### Searching films that contain gallium for a wanted surface energy

Which of these 14 films that contain gallium has a surface energy of 0.58 J/m², within 0.06 J/m²? We calculate the surface energy for one candidate at a time, using PBEsol in VASP. Before we start, it helps to look at the mean nearest-neighbour distance of each candidate. These values come from earlier calculations:

| candidate | crystal structure | film | mean nearest-neighbour distance (Å) |
|---|---|---|---|
| Al2GaN3(11-20) | P3m1 | 9.4 Å | 1.857 |
| GaIn2Sb3(11-20) | P3m1 | 9.0 Å | 2.729 |
| GaAs(110) | zinc blende | 4.0 Å | 2.396 |
| GaInO3(11-20) | R3c | 10.5 Å | 1.940 |
| AlGa2As2P(11-20) | P3m1 | 4.0 Å | 2.349 |
| AlGaInN3(11-20) | P3m1 | 6.5 Å | 1.894 |
| GaIn2Te2Se(11-20) | P3m1 | 4.2 Å | 2.730 |
| Al2GaP2N(100) | Imm2 | 9.0 Å | 2.121 |
| GaAgO2(110) | I-42d | 7.2 Å | 1.901 |
| AlGa5N6(10-10) | P31m | 14.3 Å | 1.897 |
| Sc2GaInO6(10-10) | P-3m1 | 11.7 Å | 2.025 |
| Ga2CO(11-20) | P3m1 | 6.6 Å | 1.914 |
| ScAl2GaO6(10-10) | P-3m1 | 10.9 Å | 1.876 |
| InGaZnO4(11-20) | R3m | 8.3 Å | 1.946 |

We can use a trend seen in earlier results for films that contain gallium. Those with a larger mean nearest-neighbour distance mostly have a lower surface energy, which tells us where to look.

The first candidate is InGaZnO4(11-20), which gives 1.12 J/m². That is too high, so next we try a crystal with a larger mean nearest-neighbour distance: Al2GaP2N(100), whose mean nearest-neighbour distance is 2.121 Å. It gives 0.94 J/m². Following a straight line through the two latest results, we want a mean nearest-neighbour distance near 2.471 Å. GaAs(110), with 2.396 Å, is the closest one left. It gives 0.56 J/m². That is the crystal we wanted. The search ends here.